# Search for the biaxial strain in the (001) plane that gives KGe3P3 (Pmc2_1) the wanted volume per atom

At which biaxial strain in the (001) plane does the volume per atom of KGe3P3 (Pmc2_1) reach 24.51 Å³, within 0.05 Å³? This was determined with LDA calculations in GPAW 26.7.0. Runs are restricted to -1.2, 0, +1.2 and +2.4 %.

A value of 24.26 Å³ is obtained in the first run, at +1.2 %. The value obtained so far is too low. Since stretching a crystal usually gives it more volume, the next run uses +2.4 %, which gives 24.54 Å³. This lies within the tolerance, so the search ends here. An interpolation between the runs places the exact value of 24.51 Å³ at roughly +2.27 %.